Matching a wanted basal-plane lattice thermal conductivity at 300 K within crystals that contain copper

Among 8 crystals that contain copper, one with a basal-plane lattice thermal conductivity at 300 K of 3.11 W/(m K), within 0.40 W/(m K), is sought. Calculations use PET-OMAD-S in UPET, for one candidate at a time.

Earlier calculations provide the transverse speed of sound for each candidate, as listed in the table.

```
candidate           transverse speed of sound (km/s)
Cu3SbTe4 (I-42m)                               1.656
Zn2AlCuS4 (I-42m)                              2.948
CuInS2 (P-4m2)                                 2.205
In2CuAsS2 (I-4m2)                              2.110
In2CuAsTe2 (I-4m2)                             1.849
InCuSe2 (I-42d)                                1.857
AlCuO2 (P6_3/mmc)                              3.865
InCuSe2 (P3m1)                                 1.786
```

Earlier work on crystals that contain copper shows a trend. A higher transverse speed of sound mostly comes with a higher basal-plane lattice thermal conductivity at 300 K. The next candidate is chosen with this in mind.

For In2CuAsS2, the first candidate, the basal-plane lattice thermal conductivity at 300 K is 8.02 W/(m K).

This lies above the target. We therefore try In2CuAsTe2, whose transverse speed of sound is lower, at 1.849 km/s. Its result is 8.40 W/(m K).

The calculation for In2CuAsTe2 moved away from the target. So the rule based on the transverse speed of sound does not always hold. The search proceeds. Since the result is too high, Cu3SbTe4 comes next. Its transverse speed of sound of 1.656 km/s is lower. The calculation gives 3.29 W/(m K).

This meets the target of 3.11 W/(m K), so the search ends here.